# Screening crystals of three elements for a target transverse speed of sound

Which of 10 crystals of three elements has a transverse speed of sound of 1.37 km/s, within 0.08 km/s? The transverse speed of sound is calculated with PBE in GPAW, one candidate at a time. Earlier calculations give the mean nearest-neighbour distance of each candidate, as listed in the table below.

| candidate | structure | mean nearest-neighbour distance (Å) |
|---|---|---|
| AlInO3 | cubic perovskite | 2.02 |
| YPdBi | half-Heusler | 2.91 |
| KSbS2 | R-3m | 2.90 |
| RbPbBr3 | cubic perovskite | 3.23 |
| BaCd2Sb2 | P-3m1 | 3.05 |
| ZrW2Mo | P2/m | 2.76 |
| Al3InAs4 | P-43m | 2.51 |
| HfTa3C4 | Pm-3m | 2.26 |
| Si2Se3S | C2 | 2.24 |
| Li4BrCl3 | Pm-3m | 2.62 |

The choice is guided by earlier results for crystals of three elements, in which a larger mean nearest-neighbour distance mostly comes with a lower transverse speed of sound.

For the first candidate, YPdBi, the calculation gives 2.06 km/s. The result is above the target. We therefore turn to a crystal with a larger mean nearest-neighbour distance, namely RbPbBr3 (3.23 Å), and obtain 1.34 km/s. The search is therefore complete after two runs, and this crystal is the answer.